## Searching crystals of space group P6_422 for a target density

We look for a crystal with a density of 8.691 g/cm³, allowing 0.200 g/cm³, among 9 crystals of space group P6_422. One candidate at a time is calculated with r2SCAN in the unnamed plane-wave code. The mean atomic mass of each candidate is already known and is listed in the table below.

```
candidate,mean atomic mass (u)
WSi2,80.00
SiO2,20.03
VSi2,35.70
ZnTe,96.49
SnO2,50.24
HgTe,164.09
GeO2,34.88
TiO2,26.62
CO2,14.67
```

To choose among the candidates, we use what earlier results for crystals of space group P6_422 show: a higher mean atomic mass mostly comes with a higher density. First calculated is VSi2, and the result is 4.746 g/cm³. The value is too low. A higher mean atomic mass should help, so ZnTe (96.49 u) is next. Its result is 6.183 g/cm³. The result falls short, and the next choice is HgTe, whose mean atomic mass of 164.09 u is higher. It yields 8.581 g/cm³. That is within the tolerance of the target, and this crystal is the one we wanted.